Here 11 crystals that contain zirconium are screened for a minimum direct gap of 4.3 eV, with a tolerance of 0.1 eV, by calculating one candidate after the other with r2SCANh in VASP 6.6.1. Before these calculations, all structures had been relaxed with PBEsol. The mean atomic mass, known beforehand for all candidates, is given in the table below.

```
candidate                  mean atomic mass (u)
ZrSi2O6 (C2)                               27.0
ZrTi2Pb3O9 (Pm)                            63.5
PbZrO3 (cubic perovskite)                  69.3
BaZrO3 (cubic perovskite)                  55.3
ZrHfTi2O8 (Imm2)                           41.1
ZrTiPb2O6 (I4/m)                           64.9
ZrSnO3 (cubic perovskite)                  51.6
Sr2ZrTiO6 (I4/m)                           41.0
ZrTiO4 (Pc)                                33.8
ZrCoBi (half-Heusler)                     119.7
ZrHf2Pb3O9 (Amm2)                          80.9
```

The choice of candidates is guided by earlier results for crystals that contain zirconium, in which a higher mean atomic mass has mostly gone together with a smaller minimum direct gap.

The first candidate is ZrTi2Pb3O9, and its minimum direct gap comes out at 3.4 eV. That is too low, so the next candidate should have a mean atomic mass that is lower: ZrHfTi2O8, with 41.1 u. It gives 3.9 eV. As the result lies below the target, the search continues with ZrTiO4, where the mean atomic mass is lower at 33.8 u, and obtains 4.3 eV. This crystal fits the requirement, so no further candidates need to be checked.